The task is to find the share of Ni replaced by Co that gives NiH (rock salt) a net spin moment per atom of 0.095 μB. The result may differ from the target by 0.020 μB. Each run uses LDA (VWN) in FLEUR. All structures had already been relaxed with PBEsol. This is a different method from the one used for the values. Calculations are available only at 25, 50, 75 and 100 %.

The search starts at 75 %. The result is 0.415 μB. The first value lies above the target. One run cannot tell which way to move. A second run at 25 % gives 0.096 μB. That meets the target of 0.095 μB. No further runs are needed.